Which of the crystals that contain germanium has the band gap I was after

The question is which of 10 crystals that contain germanium has a band gap of 4.221 eV, within 0.100 eV. I calculated the band gap one candidate at a time with r2SCAN in VASP. For the structures I used PBEsol relaxations done in advance, with a different method from the one used here. Here are the candidates with their known mean atomic mass:

| candidate | structure | mean atomic mass (u) |
|---|---|---|
| ZrSi2GeO8 | Cmm2 | 29 |
| MnRhGe | P-62m | 77 |
| Si7Ge | R3 | 34 |
| GeSn2Pb5 | P3m1 | 168 |
| MgIn2GeN4 | I-4 | 48 |
| Si3Ge5 | Pm | 56 |
| Li2MgGeO4 | C2/m | 22 |
| Ni3IrSi3Ge | Pm | 66 |
| Ti2Pt2SiGe | R3m | 98 |
| MoSiGe | I4mm | 66 |

Earlier results for crystals that contain germanium suggest that the band gap is mostly smaller when the mean atomic mass is higher. That guided my choice. The first candidate is Ni3IrSi3Ge, and its band gap comes out as 0.000 eV. That is too low. The next candidate has a lower mean atomic mass. It is Li2MgGeO4, at 22 u, and it gives 4.261 eV. This is the one, and the search ends here.